**Selecting a crystal from crystals that contain antimony by its density**

Using PET-MAD-S 1.6 in UPET 0.3.1, I calculate the density of 14 crystals that contain antimony one at a time until one reaches 4.5 g/cm³ within 0.1 g/cm³. The mean atomic mass of all candidates is known beforehand. It is given in the following table.

| candidate | mean atomic mass (u) |
|---|---|
| In7Sb (P-6m2) | 116 |
| Ga5SbAs2P2 (Imm2) | 68 |
| Cu2HgSbS4 (I-42m) | 72 |
| AlGaSbP (Cm) | 62 |
| Ga2InSb2As (Cm) | 95 |
| Ga2SbAs (Pmn2_1) | 84 |
| Al2GaSb2As (Imm2) | 74 |
| AlGa3SbAs3 (Pmm2) | 73 |
| Al2GaSbN2 (Cm) | 46 |
| LiMgSb (half-Heusler) | 51 |
| GaIn6Sb7 (R3m) | 115 |
| LaGaPd2Sb (Pma2) | 109 |
| Ga2In2Sb3P (R3m) | 96 |
| Si3Pb3Sb8 (Pm) | 120 |

Among crystals that contain antimony, a higher mean atomic mass has mostly gone with a higher density in earlier results, and this guides my choice. For LiMgSb, the first candidate, the density comes out as 4.0 g/cm³. The result is below the target. Next is AlGaSbP, with a higher mean atomic mass of 62 u, which gives 4.2 g/cm³. Drawing a straight line through the last two points, I expect the target near a mean atomic mass of 78 u. I take Al2GaSb2As, at 74 u the nearest one left, and get 4.5 g/cm³. This is the crystal I was looking for, so the search ends here.